I look for a formation energy of -1.4971 eV/atom, within 0.1000 eV/atom, among 16 crystals that contain lithium. Each candidate is calculated separately with PBEsol in Quantum ESPRESSO 7.5.

Earlier calculations give the volume per atom of each candidate:

| candidate | volume per atom (Å³) |
|---|---|
| LiTiS2 (P-3m1) | 15.2 |
| LiIn4F5 (R-3m) | 15.1 |
| Li2ZrMoO6 (R3) | 10.6 |
| LiScBr2N2 (P2_1/c) | 22.5 |
| Li2WO4 (spinel) | 10.7 |
| LiNb2AgO6 (R32) | 11.3 |
| Li2NbOsN6 (R-3) | 11.6 |
| Li4BrCl3 (C2/m) | 17.1 |
| LiHgN (half-Heusler) | 13.3 |
| Li2CO3 (P6_3/mcm) | 8.0 |
| LiZnPO4 (I-4) | 11.8 |
| NaLiSi2 (Imm2) | 25.3 |
| LiRuN (P6_3mc) | 12.4 |
| NaLiCo2O4 (R-3m) | 8.6 |
| Li4Pt (Im-3m) | 19.2 |
| LiBiO3 (R-3c) | 12.0 |

My choice follows earlier results for crystals that contain lithium, in which the formation energy is mostly higher where the volume per atom is larger.

1. Starting with Li2NbOsN6: 0.2719 eV/atom.
2. That is above the target. Next is Li2CO3, with a smaller volume per atom of 8.0 Å³. Result: -1.9246 eV/atom.
3. The last two results, joined by a straight line, point to a volume per atom of about 8.7 Å³. I pick NaLiCo2O4, at 8.6 Å³, and get -1.4807 eV/atom.

So this is the one, and I stop here.